### Biaxial strain in the (0001) plane as a control on the density of GaIn3Se2S2 (P3m1)

This section traces a search for the biaxial strain in the (0001) plane at which the density of GaIn3Se2S2 (P3m1) equals 4.645 g/cm³, within 0.020 g/cm³, based on MACE-MPA-0+D3(BJ) calculations performed in MACE 0.3.16. Calculations are available only at the following settings: -1.5, 0, +1.5 and +3 %.

A first calculation at 0 % gives a value of 4.856 g/cm³.

The current value is too high, and the physics offers a clear guide here: stretching a crystal usually lowers its density. Following this, the search turns to +3 %, where the value is 4.641 g/cm³. With the result now inside the tolerance, the search ends. It required two runs in all.